The question is which of 8 crystals that contain chromium has a net spin moment per atom of 0.42 μB, to within 0.03 μB. To answer it, we calculate the net spin moment per atom candidate by candidate, using revPBE in GPAW. The crystal structures themselves come from an earlier relaxation with PBEsol, a separate method.

From earlier calculations we already know the density of states near the Fermi level of each candidate. Here they are:

```
candidate	DOS within 0.2 eV of the Fermi level (states/eV per atom)
MgCrPBr (Pmm2)	0.4
CrCdTe2 (R3m)	0.5
TiCrCN (R3m)	0.7
NbCr2AlSe6 (R3)	0.3
Ta2CrC3 (Immm)	0.3
CrCdSe2 (R3m)	0.5
MnCrO4 (Cmmm)	0.3
CrN (rock salt)	1.2
```

Earlier results tell us something useful about crystals that contain chromium: when the density of states near the Fermi level is higher, the net spin moment per atom is mostly larger as well. This guides which candidate we pick. We begin with TiCrCN, and the result is 0.46 μB. The value is above the target. We move to a lower density of states near the Fermi level and pick CrCdSe2, with 0.5 states/eV per atom, which gives 1.00 μB. This time the rule of thumb did not work: the result for CrCdSe2 moved away from the target. Other things besides the density of states near the Fermi level matter, and the search goes on. To bring the value down, we go to a crystal with a lower density of states near the Fermi level: NbCr2AlSe6, at 0.3 states/eV per atom. This gives 0.40 μB. This crystal meets the target of 0.42 μB, so no more candidates need to be checked. In total the search took three runs.